We wish to determine the strain along [110] under uniaxial stress for which Cr2FeS4 (spinel) has a volume per atom of 16.73 Å³, allowing a tolerance of 0.05 Å³. Each trial is a calculation with SevenNet-0, carried out in SevenNet. Only the settings -1.2, 0, +1.2 and +2.4 % may be used for runs. Intermediate values are not accessible.

The calculation at +1.2 %, our starting point, gives 17.15 Å³. Because stretching a crystal usually gives it more volume, a result that is too high tells us on which side of the current setting to look. The next run uses -1.2 % and yields 16.62 Å³.

Since the target is bracketed by the runs at -1.2 % and +1.2 %, the next run is at 0 %, between the two. It gives 16.88 Å³. No available setting meets the target of 16.73 Å³. It lies between the results for the neighbouring settings -1.2 % and 0 %, but both fall outside the tolerance. The nearest result is that for -1.2 %, namely 16.62 Å³, and linear interpolation places the target at about -0.7 %.